Dependence of the volume per atom of TaMoN2 (C2/m) on strain along [010] under uniaxial stress

This section finds, by PET-MAD-S 1.6 calculations in UPET, the strain along [010] under uniaxial stress at which the volume per atom of TaMoN2 (C2/m) comes within 0.006 Å³ of 10.332 Å³. Calculations are available only at -2.4, -1.6, -0.8 and 0 %.

The first run, at 0 %, gives 10.422 Å³.

The result is too high. The next setting, -0.8 %, was taken on the side indicated by the fact that stretching a crystal usually gives it more volume. It gave 10.379 Å³.

A straight line through the last two runs reaches the target at about -1.67 %. The nearest available setting is -1.6 %, which gives 10.336 Å³.

The deviation from the target 10.332 Å³ is within the tolerance, so the search stops here.